At which strain along [110] under uniaxial stress does the density of BaO2 (I4/mmm) reach 5.746 g/cm³, within 0.007 g/cm³? I answer this with PBEsol calculations in VASP. My calculations cover -1.5, 0, +1.5 and +3 % and nothing else.

Starting at +3 %, I get 5.598 g/cm³. The value so far is too low. Since stretching a crystal usually lowers its density, I moved to +1.5 %, which gave 5.647 g/cm³. A straight line through the last two runs reaches the target at about -1.5 %. The nearest available setting is -1.5 %, which gives 5.743 g/cm³. It meets the target of 5.746 g/cm³ within the tolerance, so I made no further runs.